At which share of Cl replaced by Br does the lattice parameter a of ZrHfCl8 (P2) reach 6.44 Å, within 0.02 Å? We answer this with MACE-MPA-0+D3(BJ) calculations in MACE. Calculations are available only at 0, 25, 50, 75 and 100 %.

The search begins at 50 %, with a result of 6.39 Å.

This is too low, and one run does not show which direction raises it. A second run at 100 % gives 6.54 Å.

A straight line through the last two runs reaches the target at about 67 %. The nearest available setting, 75 %, gives 6.48 Å.

The target of 6.44 Å lies between the results for the neighbouring settings 50 % and 75 %, but neither is within the tolerance. The closest is 75 %, with 6.48 Å. Linear interpolation between the two places the target at about 64 %.